The aim was to find which of 14 crystals with the hcp structure had an elastic constant C12 of 160.61 GPa, within 5.00 GPa. The elastic constant C12 was calculated with PET-MAD-S 1.6 in UPET for one candidate at a time. For each candidate, the volume per atom obtained in earlier calculations is listed in the table that follows.

```
candidate  volume per atom (Å³)
Lu                         28.1
Li                         21.1
Pb                         31.3
Al                         16.0
Ru                         13.5
Mg                         22.8
Hf                         22.5
Ir                         14.4
Tl                         30.1
Pd                         15.0
Fe                          9.8
Ag                         17.5
Zr                         23.6
Ti                         17.4
```

In earlier results for crystals with the hcp structure, crystals whose volume per atom was larger mostly had a lower elastic constant C12. Candidates were chosen with this in mind.

The first calculation, for Ir, yielded 145.99 GPa. Being too low, the result led to the choice of Ru, a crystal with a smaller volume per atom of 13.5 Å³, which yielded 158.65 GPa. With this result the search was complete, as the crystal met the target.